# Which of the crystals that contain tellurium has the target band gap?

Among 13 crystals that contain tellurium, we want one whose band gap comes to 4.30 eV, within 0.10 eV. Calculations run one candidate at a time with HSE06 in the unnamed code.

The following table gives the known mean atomic mass of each candidate.

| candidate | structure | mean atomic mass (u) |
|---|---|---|
| WTe2 | P-6m2 | 146.3 |
| TeO2 | P2_12_12_1 | 53.2 |
| K2Te | antifluorite | 68.6 |
| GeTe | R3m | 100.1 |
| Cd2TeSe | P-4m2 | 107.8 |
| MgTe | zinc blende | 76.0 |
| PbTe | P6_3/mmc | 167.4 |
| BiTeBr | P3m1 | 138.8 |
| MgTe | rock salt | 76.0 |
| Na2Te | antifluorite | 57.9 |
| SrTe | rock salt | 107.6 |
| MgTe | wurtzite | 76.0 |
| SnTe | CsCl type | 123.2 |

In earlier results for crystals that contain tellurium, the ones whose mean atomic mass is higher mostly have a band gap that is smaller, so the mean atomic mass is a useful guide here.

Our first calculation is for WTe2 and gives 1.53 eV.

Below the target. K2Te has a lower mean atomic mass, 68.6 u, and gives 2.96 eV.

That is too low, so a crystal with a lower mean atomic mass is next: TeO2, whose mean atomic mass is 53.2 u. It gives 4.25 eV.

So this is the one, and no further candidates need checking.